The question is at which strain along [0001] under uniaxial stress the volume per atom of TaGe2 (P6_222) reaches 15.97 Å³, within 0.02 Å³. I answer it with PBEsol calculations in VASP. The set of settings I can compute is fixed to -1.5, 0, +1.5 and +3 %, and no other setting can be checked.

I begin with a run at 0 % and obtain 15.83 Å³. The last run left the value too low. Given that stretching a crystal usually gives it more volume, the next setting should be +1.5 %. With it I get 15.98 Å³. With this the target is met, and I close the search after two runs. An interpolation between the runs puts exactly 15.97 Å³ at roughly +1.40 %.